Using PBEsol in VASP 6.6.1, I look for the pressure at which Zr3GaMo3Sn (R3) reaches a volume per atom of 17.4 Å³, within 0.1 Å³. Runs are available at 0, 3, 6, 9 and 12 GPa and at no other settings.

At 12 GPa, the result is 16.8 Å³. My current result is too low, and pressure lowers the volume per atom. I therefore chose 6 GPa and obtained 17.3 Å³. This meets the target within the tolerance, which ends the search after two runs.